The aim is to find, among 8 crystals that contain germanium, a crystal whose band gap equals 1.7 eV to within 0.1 eV. Candidates are evaluated successively by r2SCAN0 calculations with VASP 6.6.1. The crystal structures were relaxed beforehand with PBEsol.

The mean atomic mass of each candidate, already known, is listed below.

```
candidate          structure  mean atomic mass (u)
SiGe5                   Imm2                 65.21
Cd2GeSnO6                 R3                 51.22
TiGeO3      cubic perovskite                 33.70
SiGeSnC3                  Cm                 42.58
NaSrLiGeS4               I-4                 39.80
Ge2TeS                    Cm                 76.23
SiGe                    P3m1                 50.36
GeO2                P4_2/mnm                 34.88
```

Among crystals that contain germanium, previous calculations indicate that a higher mean atomic mass generally accompanies a smaller band gap, and the selection is made accordingly. The first candidate is NaSrLiGeS4, with a calculated band gap of 4.5 eV. The result being too high, the search proceeds to Ge2TeS, whose mean atomic mass of 76.23 u is higher. It returns 1.5 eV. With the result too low, SiGe5 is selected for its lower mean atomic mass (65.21 u). Its calculated value is 1.8 eV. This crystal is therefore the one sought, and the search ends after three runs.